Which of 12 crystals that contain gallium has a volume per atom of 11.342 Å³, within 0.800 Å³? Each candidate is calculated in turn. The calculations use MACE-MPA-0 in MACE.

The mean atomic mass needs no calculation here. The known values are listed below.

<table>
<tr><th>candidate</th><th>structure</th><th>mean atomic mass (u)</th></tr>
<tr><td>NaLi2Ga3Se3S3</td><td>P31m</td><td>48.26</td></tr>
<tr><td>AlGa2SbAs2</td><td>C2</td><td>73.01</td></tr>
<tr><td>Y3GaN4</td><td>R-3m</td><td>49.06</td></tr>
<tr><td>GaInAs2</td><td>R3m</td><td>83.60</td></tr>
<tr><td>ScGa11Ge6O30</td><td>P1</td><td>35.99</td></tr>
<tr><td>GaIn2Sb2As</td><td>Imm2</td><td>102.97</td></tr>
<tr><td>ScAl2Ga4InN8</td><td>I-4m2</td><td>37.79</td></tr>
<tr><td>GaCuSn2O6</td><td>Pmm2</td><td>46.67</td></tr>
<tr><td>Al2Ga2InSb5</td><td>Imm2</td><td>91.70</td></tr>
<tr><td>GaIn2As2P</td><td>I-4m2</td><td>80.03</td></tr>
<tr><td>GaAl3As4</td><td>R3m</td><td>56.29</td></tr>
<tr><td>Ga3RuC4</td><td>Immm</td><td>44.79</td></tr>
</table>

Earlier results cover crystals that contain gallium. In them, a larger volume per atom usually accompanies a higher mean atomic mass. That trend guides which candidate comes next.

The first candidate is GaCuSn2O6. Its volume per atom comes out at 12.377 Å³.

The result is above the target. So a crystal with a lower mean atomic mass comes next: Ga3RuC4, at 44.79 u. It yields 10.963 Å³.

It matches the target of 11.342 Å³. The search stops after two runs.